Tuning the lattice parameter c of CaHf2W2S6 (P4/mmm) through the pressure

Calculations with PBEsol in VASP are used to find the pressure at which the lattice parameter c of CaHf2W2S6 (P4/mmm) comes to 9.022 Å, within 0.040 Å. The available runs cover 0, 5, 10 and 15 GPa and nothing in between.

At 10 GPa, the first calculation yields 8.705 Å.

The value so far is too low. Since pressure usually shortens the lattice parameters, the next setting to try is 5 GPa, which gives 8.885 Å.

Drawing a straight line through the last two points puts the target near 1.2 GPa. The closest setting we can use is 0 GPa, and it yields 9.104 Å.

The result for 0 GPa and the result for 5 GPa lie on either side of 9.022 Å, and these two settings are neighbours, so nothing in between is available. Neither value is within the tolerance. The closest is 9.104 Å, obtained with 0 GPa, and a straight line between the two results reaches the target at about 1.9 GPa.

The table below lists every run described above, in the order in which it was made.

| pressure (GPa) | c (Å) |
|---|---|
| 10 | 8.705 |
| 5 | 8.885 |
| 0 | 9.104 |